The question addressed here is which of 12 crystals of two elements reaches a density of 10.102 g/cm³, allowing a deviation of 0.400 g/cm³. Candidates were calculated singly with PBE+D4 in CP2K 2026.2. The mean atomic mass is available for all candidates and is tabulated here.

| candidate | structure | mean atomic mass (u) |
|---|---|---|
| InTe | R3m | 121 |
| MgH2 | rutile | 9 |
| NaBr | rock salt | 51 |
| LaN | rock salt | 76 |
| GaS | R-3m | 51 |
| HgO | Imm2 | 108 |
| AlAu2 | P6_3/mmc | 140 |
| CuO | P4_2/mmc | 40 |
| LiAl | Fd-3m | 17 |
| CaHg5 | F-43m | 174 |
| CsH | rock salt | 67 |
| Al2O3 | R-3c | 20 |

Earlier results for crystals of two elements show that those with a higher mean atomic mass mostly have a higher density. This tendency guides the choice of the next candidate. The value obtained for CuO, the starting candidate, is 5.959 g/cm³. As the result falls short of the target, the search moves to a higher mean atomic mass. The next candidate, HgO (108 u), yields 10.154 g/cm³. Since the value is within the tolerance, this crystal is identified as the one sought, and no further candidates need to be examined.